# Finding the share of Bi replaced by As that gives AlGaBi2 (P-4m2) the wanted lattice parameter a

In this exercise, the share of Bi replaced by As is varied until the lattice parameter a of AlGaBi2 (P-4m2) lies within 0.0200 Å of 4.0190 Å. The lattice parameter a is calculated with PBEsol in VASP. The settings that can be run are 0, 25, 50, 75 and 100 %, and nothing in between.

The search begins at 25 %, which gives 4.3644 Å. At this point the result is too high, but one run cannot show the direction. A second run at 50 % yields 4.2518 Å. Right direction, but not far enough yet. A run at 75 % gives 4.1283 Å. Taking a straight line through the last two points, the target falls at about 97 %. Running at the nearest setting, 100 %, gives 4.0122 Å. Since this is within the tolerance, no further runs are needed. In total the search took four runs.